For 12 crystals that contain arsenic, the question is which one has a lattice thermal conductivity at 300 K of 18.0 W/(m K) within 0.7 W/(m K). Runs use PBEsol with the unnamed plane-wave code, one crystal at a time.

The following values of Debye temperature come from earlier calculations on the candidates.

| candidate | structure | elastic Debye temperature (K) |
|---|---|---|
| Al6SbAs4P | P3m1 | 368 |
| Ga4SbAsP2 | I-42m | 347 |
| CdSiAs2 | I-42d | 292 |
| AlIn5Sb3As3 | P3m1 | 221 |
| ZnGeAs2 | I-42d | 322 |
| AlGa2In2As5 | I-4m2 | 293 |
| In7Sb6As | R3m | 198 |
| AlGa2Sb2As | Imm2 | 287 |
| Al7Sb6As | R3m | 291 |
| Al7Sb2As2P3 | R3m | 384 |
| In4SbAsP2 | I-42m | 245 |
| AlGa3Sb2As2 | Cmm2 | 293 |

Earlier results for crystals that contain arsenic show that those with a higher Debye temperature mostly have a higher lattice thermal conductivity at 300 K. This trend guides the choice of candidates, and it applies only to crystals that contain arsenic. First candidate: AlIn5Sb3As3, giving 6.8 W/(m K). The result falls short of the target. Next is AlGa2In2As5, whose Debye temperature is higher at 293 K, and it gives 15.4 W/(m K). A straight line through the last two results puts the target at a Debye temperature of about 315 K. ZnGeAs2 comes nearest among those left (322 K) and gives 17.5 W/(m K). This crystal is the one sought, and the search ends after three runs.